## Pressure as a control parameter for the lattice parameter a of Ba2NbBiO6 (P4/mmm)

Aim of this experiment: find the pressure that brings the lattice parameter a of Ba2NbBiO6 (P4/mmm) to 4.2137 Å (tolerance 0.0050 Å). Method: r2SCAN+D3(BJ)-ATM, as implemented in the unnamed code. No settings other than 0, 2.5, 5, 7.5 and 10 GPa can be used for a run.

At 0 GPa, the first calculation gives 4.2824 Å. Known from physics: pressure usually shortens the lattice parameters. With the current value too high, the search moves to 5 GPa and obtains 4.2343 Å. Drawing a straight line through the last two results, we expect the target near 7.1 GPa. The closest setting we can use is 7.5 GPa. It gives 4.2122 Å. This lies within the tolerance around the target of 4.2137 Å, so the search ends after three runs.

The following table summarises the runs in the sequence in which they were performed.

```
pressure (GPa)   a (Å)
0               4.2824
5               4.2343
7.5             4.2122
```